Searching among crystals that contain zinc for a crystal with a chosen effective electron mass

Among 12 crystals that contain zinc, one with an effective electron mass of 0.38 mₑ within 0.02 mₑ is sought. The calculations use r2SCAN+D3(BJ)-ATM in the unnamed code, one candidate at a time. Listed here is minimum direct gap for the candidates, as found in earlier calculations.

```
candidate      structure  minimum direct gap (eV)
Zn3BeS4            P-43m                      3.5
Mg2Zn2CdO5          Imm2                      1.3
CaMg2ZnCd2Se6         Cm                      2.1
HfZn2SiO6             R3                      4.2
ZnH10C10N2Cl4     P2_1/c                      2.5
MgZn2Cd3O6          P31m                      0.8
CaMg2ZnCd2O6          Cm                      1.8
ZnAlPS               R3m                      2.6
MgZnSe2           Pmc2_1                      2.6
Mg2Zn2CdSe5         Imm2                      2.0
ZnCdC2O6             R-3                      4.8
Mg4Zn3O7            C2/m                      3.7
```

Among crystals that contain zinc, a larger minimum direct gap has mostly gone with a larger effective electron mass in earlier results, and the choice here follows this. Starting with MgZnSe2, the calculation gives 0.18 mₑ. The value lies below the target. A candidate with a larger minimum direct gap is needed. Zn3BeS4, at 3.5 eV, gives 0.26 mₑ. Joining the last two results by a straight line gives a minimum direct gap of about 4.8 eV. ZnCdC2O6, with 4.8 eV, is nearest among those left and yields 0.72 mₑ. Next, Mg4Zn3O7 is chosen, since its minimum direct gap of 3.7 eV lies nearest to the 3.8 eV given by a straight line through the last two results. It gives 0.31 mₑ. From the last two results, a straight line points to a minimum direct gap of about 3.9 eV. Closest to that is HfZn2SiO6, with 4.2 eV, which gives 0.38 mₑ. With this result the crystal that was looked for has been found.